### Screening iron vacancies for a target defect formation energy

Target defect formation energy 2.43 eV, tolerance 0.10 eV, among 11 iron vacancies. Calculations one candidate at a time, PBEsol in VASP. Candidates and their outward shift of the neighbours from prior calculations:

| candidate | crystal structure | defect | mean outward shift of neighbours (Å) |
|---|---|---|---|
| NbFeSb | half-Heusler | Fe vacancy, cell of 23 atoms | -0.05 |
| FeNiB2 | P2_1/m | Fe vacancy, cell of 31 atoms | 0.01 |
| TaFe2 | cubic Laves | Fe vacancy, cell of 23 atoms | -0.08 |
| Fe5Co3 | Im-3m | Fe vacancy (next to 8 Fe), cell of 31 atoms | -0.07 |
| NbFeO4 | P2/c | Fe vacancy, cell of 23 atoms | 0.19 |
| YScFe4 | F-43m | Fe vacancy, cell of 23 atoms | 0.07 |
| FeSbO3 | R3m | Fe vacancy, cell of 29 atoms | 0.17 |
| Fe4SbAs | P4mm | Fe vacancy (next to 4 As, 4 Fe and 1 Sb), cell of 23 atoms | -0.04 |
| Li2Fe2CS | P4mm | Fe vacancy, cell of 23 atoms | 0.04 |
| AlFeBi2O6 | R3 | Fe vacancy, cell of 39 atoms | 0.13 |
| Fe3Sn | Fm-3m | Fe vacancy (next to 4 Fe and 4 Sn), cell of 31 atoms | -0.08 |

For iron vacancies, outward shift of the neighbours and defect formation energy have mostly risen together in earlier results: a larger outward shift of the neighbours, a higher defect formation energy. Candidates are picked accordingly. Starting with the Fe vacancy in NbFeSb, the defect formation energy comes out as 3.03 eV. Since the value is above the target, the Fe vacancy in TaFe2 follows, with its smaller outward shift of the neighbours of -0.08 Å. It gives 2.48 eV. This crystal is the one sought. Search complete.